**Matching a desired lattice parameter a within crystals of space group P3m1 that contain tellurium**

This study searches 11 crystals of space group P3m1 that contain tellurium for a lattice parameter a of 4.076 Å within 0.030 Å. Each candidate is evaluated in turn with rev-vdW-DF2 as implemented in Quantum ESPRESSO.

The table below lists the previously known mean atomic mass of each candidate.

| candidate | mean atomic mass (u) |
|---|---|
| Hf3SnTe6Se2 | 131.48 |
| AuPb2SbTe5 | 152.35 |
| Hf3NbTe6Se2 | 129.33 |
| Ti2Mo2Te7Se | 104.98 |
| Hf2PtSn2Te10 | 137.70 |
| NbWTeS3 | 83.42 |
| SiGe2PbTe5 | 113.17 |
| Ga3In5Te8 | 112.75 |
| Re2Te2SeS | 123.11 |
| PtMo3Te3Se5 | 105.05 |
| TiWMo2Te8 | 120.37 |

For crystals of space group P3m1 that contain tellurium, earlier data suggest that the lattice parameter a is mostly larger where the mean atomic mass is higher, which is used to direct the search.

We begin with Hf3NbTe6Se2, for which the lattice parameter a is 3.782 Å. The result is below the target, so Hf2PtSn2Te10, with a higher mean atomic mass of 137.70 u, is calculated next and gives 4.060 Å. The result agrees with 4.076 Å within the tolerance, so this crystal is the one sought.